Which of 9 crystals of two elements has a longitudinal speed of sound of 6.61 km/s, within 0.40 km/s? To find out, the longitudinal speed of sound is calculated with GFN1-xTB in tblite 0.8.0, one candidate at a time.

From earlier calculations, the volume per atom of each candidate is already known:

```
candidate	structure	volume per atom (Å³)
SiC7	P3m1	6.8
Si7Ge5	P3m1	22.9
Ge3Sn	Cm	26.1
AlP	wurtzite	21.5
BP	zinc blende	12.0
Si9Sn	I-4	22.7
Ge4Sn	I-4m2	25.8
SiC4	R-3m	7.7
InP	rock salt	20.1
```

The search is guided by earlier results for crystals of two elements, in which a larger volume per atom usually came with a lower longitudinal speed of sound.

First up is Ge3Sn, which gives 4.46 km/s. That is too low, so the next candidate should have a smaller volume per atom: Si9Sn, at 22.7 Å³. It gives 7.27 km/s. The last two results, taken along a straight line, suggest a volume per atom of about 23.5 Å³. Among the remaining candidates, Si7Ge5 with 22.9 Å³ lies closest. Its result is 6.17 km/s. With a target of 6.61 km/s, the search comes up empty. Judging by the results and the rule that shaped the search, a suitable crystal would need a volume per atom between 22.7 Å³ and 22.9 Å³. Among the candidates not yet tried, none lies in that band. The nearest result remains that of Si7Ge5, at 6.17 km/s.